At what biaxial strain in the (0001) plane does the minimum direct gap of AlGa3InP5 (R3m) reach 1.10 eV within 0.01 eV? Runs with PBEsol in VASP 6.6.1 settle this. Calculations are available only at 0, +0.75, +1.5 and +2.25 %, so the answer must be chosen from these settings.

In the first run, at +1.5 %, the value obtained is 1.03 eV. The result lies below the target, but one run cannot tell which way the setting should move. A run at 0 % gives 1.17 eV. A straight line through the last two runs reaches the target near +0.75 %. The nearest available setting, +0.75 %, gives 1.10 eV. This agrees with the target of 1.10 eV within the tolerance, so the search ends after three runs.